This record follows a search through 9 crystals that contain tin for a minimum direct gap of 1.80 eV, within 0.06 eV. Each candidate is calculated in turn with EV93, using VASP. The crystal structures were relaxed beforehand with a different method, r2SCAN. The table below gives the mean atomic mass of every candidate, which is known beforehand.

| candidate | structure | mean atomic mass (u) |
|---|---|---|
| MgSnPbS3 | P3m1 | 74.4 |
| SiSn3O8 | Cmmm | 42.7 |
| Zr2Sn2SeS7 | Cm | 60.3 |
| SiGeSn2O8 | I-4m2 | 38.8 |
| GeSn3O8 | Cmmm | 46.4 |
| HfSn3O8 | Cmmm | 55.2 |
| ZnSnO3 | R3c | 46.4 |
| MgCdSnS3 | P3m1 | 58.6 |
| MgGeSnS3 | P3m1 | 52.0 |

We rely on a trend seen in earlier results for crystals that contain tin. Those with a higher mean atomic mass mostly have a smaller minimum direct gap. Starting with MgGeSnS3, we obtain 0.70 eV. Too low. Moving to a lower mean atomic mass, the search takes SiSn3O8, at 42.7 u, which returns 1.78 eV. So this is the crystal that was looked for, and no further candidates need to be checked.